Here the question is which of 13 crystals of space group Amm2 that contain oxygen reaches an effective electron mass of 0.844 mₑ within 0.050 mₑ, answered by calculating one candidate at a time with mBJ in VASP. For every crystal, the structure entering these calculations had first been relaxed with PBEsol.

Listed below is the band gap for each candidate, as known from earlier calculations.

```
candidate      band gap (eV)
SrCdS2O8                 6.2
KLaTi2O6                 2.9
SrCaTi2O6                3.1
Rb2KTa3B2O12             4.0
Na2CuAuO4                1.6
Ti2TlSbO6                1.8
Ba2SrTi3O9               3.0
Mg3ZnSO3                 3.0
BaSrZr2O6                4.3
ZrHfSn2Pb4O12            3.4
Ba2ScNbO6                2.1
Mg2SeSO8                 6.0
RbK2Ta3B2O12             4.1
```

Earlier results for crystals of space group Amm2 that contain oxygen show that those with a larger band gap mostly have a smaller effective electron mass. This trend guided the choice of candidates. First in line is Ti2TlSbO6, yielding 1.643 mₑ. Too high. A crystal with a larger band gap is chosen, RbK2Ta3B2O12 (4.1 eV), and gives 0.733 mₑ. The linear estimate based on the last two results is a band gap of about 3.8 eV. Of the candidates not yet calculated, Rb2KTa3B2O12 (4.0 eV) lies nearest and yields 0.727 mₑ. This step, to Rb2KTa3B2O12, took the result away from the target despite the rule of thumb, and the band gap is therefore not all that matters. Since the value falls short, a candidate with a smaller band gap comes next. That is ZrHfSn2Pb4O12 (3.4 eV), which gives 0.467 mₑ. With ZrHfSn2Pb4O12, the result departs from the target instead of approaching it, so the band gap cannot be the only factor. Since the value is below the target, the next choice is Ba2ScNbO6, whose band gap is smaller at 2.1 eV. The result is 1.352 mₑ. From a straight line through the two most recent results, the target corresponds to a band gap of roughly 2.8 eV. The nearest remaining candidate, KLaTi2O6 (2.9 eV), gives 0.882 mₑ. This crystal is therefore the one sought, and the search ends here.